## Tuning the mean nearest-neighbour distance of ZnCdSeS (Pmm2) by biaxial strain in the (001) plane

At which biaxial strain in the (001) plane does the mean nearest-neighbour distance of ZnCdSeS (Pmm2) come to 2.427 Å? The answer is found by calculations with r2SCAN in the unnamed plane-wave code. A deviation of up to 0.001 Å is accepted. The available settings are limited to -3, -2, -1 and 0 %.

The search starts at 0 %. The result is 2.436 Å. The current value is too high. It is known that stretching a crystal usually moves its atoms apart. The search therefore moves to -2 %, which gives 2.423 Å. A straight line through the last two runs reaches the target at about -1.4 %. The nearest available setting is -1 %. The run at -1 % gives 2.429 Å. The search ends without a match. The settings -2 % and -1 % are adjacent, and their results bracket the target of 2.427 Å. Neither is close enough. The nearest result is 2.429 Å, from -1 %. Interpolating linearly between them gives about -1.3 %.